At which pressure does LiAl2Ni (Heusler) reach a mean nearest-neighbour distance of 2.48 Å, within 0.01 Å? Runs with MS2 in GPAW answer this. The grid of settings is fixed at 0, 2, 4 and 8 GPa, so every run has to use one of these.

The first calculation, at 0 GPa, returns 2.53 Å. As pressure usually brings the atoms closer together, a value that is too high calls for a step toward 2 GPa. That run gives 2.52 Å. A straight line through the last two runs reaches the target near 10.0 GPa. Nearest available setting 8 GPa gives 2.48 Å. That meets the target of 2.48 Å within tolerance. Search closed after three runs.